The search is for a crystal among 13 crystals of space group P-4m2 whose band gap is 3.272 eV, within 0.100 eV. Candidates are calculated one at a time with HSE06 in the unnamed plane-wave code. Before these calculations, the structures were relaxed with PBE.

The mean atomic mass of each candidate is already known and is listed below.

\begin{tabular}{lr}
\hline
candidate & mean atomic mass (u) \\
\hline
TiSiC2 & 25 \\
Al6BiSb5 & 82 \\
MgMnSe2 & 59 \\
CuHgTeS & 106 \\
ZrTiS4 & 45 \\
Ti2Co2SbAs & 68 \\
YNbSe2O2 & 62 \\
In2AsP & 84 \\
ScTaO4 & 48 \\
Al2AsP & 40 \\
Ca2MgGe2Pb & 76 \\
Ga2AsP & 61 \\
Al2GaTlSb4 & 102 \\
\hline
\end{tabular}

Among crystals of space group P-4m2, a higher mean atomic mass has mostly gone together with a smaller band gap in earlier results, and the choice of candidates follows this trend.

The calculation for the first candidate, ScTaO4, yields 4.119 eV. Since the value is too high, YNbSe2O2 is chosen next for its higher mean atomic mass of 62 u. It yields 0.482 eV. Too low a result calls for a lower mean atomic mass. The choice falls on MgMnSe2, whose mean atomic mass is 59 u, and it gives 3.414 eV. The result is too high. The next candidate therefore has a higher mean atomic mass: Ga2AsP, at 61 u, which gives 1.720 eV. Taken together, the results and the rule that guided the search place the wanted crystal at a mean atomic mass between 59 u and 61 u. None of the candidates not yet computed falls in this interval, so the search ends without a match. The closest result is that of MgMnSe2, at 3.414 eV.